The goal is a transverse strain of 0.81 % for La3Al3N2O6 (Cm), within 0.09 %, by adjusting the strain along [010] under uniaxial stress. The runs below were done with PBEsol in VASP. Of all the settings one might want, only -3, -1.5, +1.5 and +3 % can actually be computed.

The first run, at -1.5 %, gives 0.43 %. The value so far is too low. Since a crystal that is stretched in one direction usually shrinks across it, the next setting to try is -3 %, which gives 0.85 %. This result is close enough to 0.81 %, and the search ends after two runs.